The task is to find the pressure at which Zn2SeS (R3m) has a band gap of 1.637 eV, to within 0.010 eV. The band gap is calculated with PBEsol in GPAW 26.7.0. The available settings are 0, 1.5, 3 and 4.5 GPa, and no other values can be run.

The search begins with a run at 0 GPa, which gives 1.431 eV. Next comes 1.5 GPa, which gives 1.505 eV. It is chosen because the first run, made at the extreme setting, gave a value that was too low, so only settings on the opposite side are left to try.

From a straight line through the two latest points, the target should be near 4.2 GPa. At 4.5 GPa, the nearest possible setting, we get 1.637 eV. No more runs are needed, since this result is within the tolerance of the target.